## Choice of thickness of a film with (010) faces for a target band gap in MgZnCd2S4 (Cm)

I ask at which thickness of a film with (010) faces the band gap of MgZnCd2S4 (Cm) reaches 2.761 eV, within 0.030 eV, and answer it with PBEsol calculations in Quantum ESPRESSO. The available settings are limited to 4, 6, 8 and 10 Å. No other settings can be run.

The first run, at 6 Å, gives 2.425 eV. The value is below the target. A single run does not tell me the direction, so I try 10 Å next and get 2.161 eV. The step took the value further from the target, so I move to 4 Å on the other side and obtain 2.760 eV. With this value inside the tolerance, the search is complete after three runs.